### Finding the strain along [001] under uniaxial stress at which SrSnO3 (cubic perovskite) reaches the wanted electronic permittivity

At which strain along [001] under uniaxial stress does the electronic permittivity of SrSnO3 (cubic perovskite) come to 4.483, within 0.009? We answer this with PBEsol calculations in Quantum ESPRESSO. The structures used here had been relaxed with PBE. Calculations can be run at -2, -1, 0, +1 and +2 % and at no other settings.

At 0 %, the first run gives 4.522.

The value is too high, but a single run cannot tell which way to move. At +1 % we get 4.565.

A linear estimate from the last two runs puts the target near -0.9 %. We run at -1 %, the closest available setting, and get 4.480.

That lies within tolerance of the target of 4.483. The search ends after three runs.